**Search among films that contain titanium for a given ionisation energy**

The task is to find, among 16 films that contain titanium, one with an ionisation energy of 6.889 eV within 0.200 eV. Candidates are calculated one by one with PBE in VASP 6.6.1.

From earlier calculations, the candidates have the following values of mean nearest-neighbour distance:

```
candidate	crystal structure	film	mean nearest-neighbour distance (Å)
TiHgN2(11-20)	P3m1	5.1 Å	1.8968
TiNiO3(0001)	R-3	13.8 Å	1.8938
TiNiSi(110)	half-Heusler	7.9 Å	2.3389
ZrTiS4(010)	P2_1/m	5.6 Å	2.3490
HfTiO4(100)	Pmma	7.8 Å	1.9288
Ba2TiO4(001)	I4/mmm	6.7 Å	2.2233
TiSnPb2O6(010)	Amm2	16.0 Å	2.0386
TiSnS4(110)	Imma	7.6 Å	2.4012
TiGeO4(100)	Cmmm	9.7 Å	1.8771
TiSi2O6(001)	C2/c	5.0 Å	1.6591
TiO2(100)	rutile	9.3 Å	1.8558
TiSnO4(110)	I4_1md	4.7 Å	1.8940
LuTiClO3(100)	C2/m	14.3 Å	2.0432
Sc2TiSiO7(010)	Cm	8.8 Å	1.7841
TiS(11-20)	WC type	6.5 Å	2.4110
ZrTiO4(001)	P2/c	5.2 Å	1.9018
```

For films that contain titanium, earlier results link a larger mean nearest-neighbour distance to a lower ionisation energy in most cases. The choice of the next candidate follows this trend. The search starts with TiNiSi(110), which gives 4.077 eV. Too low, so the search moves to a smaller mean nearest-neighbour distance. The choice is TiGeO4(100), with 1.8771 Å, which gives 7.441 eV. The last two results, joined by a straight line, call for a mean nearest-neighbour distance near 1.9529 Å. Among those left, HfTiO4(100) (1.9288 Å) is closest. It gives 6.775 eV. The result lies within the tolerance, so this crystal is the one sought. The search took three runs.